# Finding a crystal with a target work function among films that contain copper

Among 11 films that contain copper, I look for a work function of 5.07 eV within 0.06 eV. Each candidate is calculated in turn with PBEsol in GPAW.

I start from the mean nearest-neighbour distance values of the candidates, known from earlier calculations and collected in the following table.

| candidate | crystal structure | film | mean nearest-neighbour distance (Å) |
|---|---|---|---|
| ScCu2PS2(100) | I4/mmm | 7.3 Å | 2.31 |
| SrGaCu2(11-20) | R-3m | 4.2 Å | 2.58 |
| Cu3Sn(100) | Pmmn | 4.3 Å | 2.59 |
| CoNiCuRu(100) | I-4m2 | 5.3 Å | 2.45 |
| ZrHfCu(001) | – | 11 Å, Hf at the surface | 2.76 |
| Hf4CuAg(100) | C2/m | 5.7 Å | 2.78 |
| Cu6IrSn(0001) | – | 8 Å, Ir at the surface | 2.56 |
| Al2CuRh(110) | P4/mmm | 4.2 Å | 2.55 |
| NiCu4Ru2(001) | – | 8 Å, Ru at the surface | 2.50 |
| In3Cu2Au(110) | – | 8 Å, Cu at the surface | 2.83 |
| ScCu(010) | Cmcm | 4.9 Å | 2.63 |

Since earlier results for films that contain copper mostly pair a larger mean nearest-neighbour distance with a smaller work function, I use the mean nearest-neighbour distance to pick which candidate to try. I start with Hf4CuAg(100), whose work function comes out as 3.94 eV. With the result below the target, I move to Cu6IrSn(0001), whose mean nearest-neighbour distance of 2.56 Å is smaller. The calculation gives 5.03 eV. This crystal matches the target of 5.07 eV within the tolerance, so it is the one I was looking for. The search took two runs.